This search looks among 11 crystals that contain potassium for one whose band gap equals 1.60 eV, within 0.20 eV. Candidates are calculated one after the other with PBE in ABINIT 10.8.3.

The table below lists the formation energy of each candidate, taken from earlier calculations.

```
candidate	formation energy (eV/atom)
KCl (P6_3/mmc)	-1.97
K3I2Br (P-3m1)	-1.68
K2PtH6 (Fm-3m)	-0.41
K6CrRhF12 (R-3m)	-2.57
K2SnBr6 (Fm-3m)	-1.27
KZnF3 (cubic perovskite)	-2.59
K2WBr5Cl (I4mm)	-1.14
KF (rock salt)	-2.71
CsKICl (R3m)	-1.80
K2WBr6 (Fm-3m)	-1.09
K3P (P6_3/mmc)	-0.23
```

In earlier results for crystals that contain potassium, the band gap mostly falls as the formation energy rises, so that a higher formation energy goes with a smaller band gap. The candidates are chosen accordingly.

The first candidate is KCl, with a calculated band gap of 4.71 eV. To bring the value down, the next candidate should have a higher formation energy. The choice is K2WBr6, at -1.09 eV/atom, which gives 0.00 eV. By a straight line through the two latest results, the target lies near a formation energy of -1.39 eV/atom. So next is K2SnBr6, at -1.27 eV/atom: 1.16 eV. Since the value is too low, a candidate with a lower formation energy is chosen next. This is K3I2Br, whose formation energy is -1.68 eV/atom, and its result is 3.79 eV. At this point the workflow stops. The rule used to choose candidates, together with the results gathered, places the wanted formation energy between -1.68 eV/atom and -1.27 eV/atom. None of the candidates not yet computed has a value in that interval, so no further run is started. The nearest result was that of K2SnBr6, 1.16 eV.